# Screening crystals that contain magnesium by Debye temperature

The question is which of 11 crystals that contain magnesium reaches a Debye temperature of 388.3 K, to within 10.0 K. Each candidate is calculated separately with PBE+D3, using SIESTA 5.4.2. The following table gives the volume per atom of the candidates, taken from earlier calculations.

\begin{tabular}{lrr}
\hline
candidate & structure & volume per atom (Å³) \\
\hline
MgTe & zinc blende & 33.7 \\
MgHgS2 & P-4m2 & 24.3 \\
CaMgGe & half-Heusler & 25.5 \\
MgTe & rock salt & 26.3 \\
Mg2CdHg2S5 & I-4m2 & 24.6 \\
RbMgF3 & cubic perovskite & 14.1 \\
Mg4TeSe3 & P-43m & 28.1 \\
MgSe & rock salt & 20.7 \\
MgZnAl4O8 & F-43m & 9.7 \\
Rb2CaMgF6 & Fm-3m & 16.0 \\
Mg2SeS & R3m & 24.7 \\
\hline
\end{tabular}

Earlier results for crystals that contain magnesium show that those with a larger volume per atom mostly have a lower Debye temperature. This rule guides the choice of the next candidate.

The first calculation is for Mg2CdHg2S5 and gives 197.9 K.

This is too low, so the next candidate should have a smaller volume per atom. We take RbMgF3, whose volume per atom is 14.1 Å³. It gives 453.9 K.

From the last two results, a straight line points to a volume per atom near 16.8 Å³. Rb2CaMgF6 is nearest among those left, with 16.0 Å³, and gives 404.3 K.

This is too high, so the next candidate should have a larger volume per atom. We take MgSe, whose volume per atom is 20.7 Å³. It gives 392.9 K.

This matches the target of 388.3 K within the tolerance, so this crystal is the one we are looking for.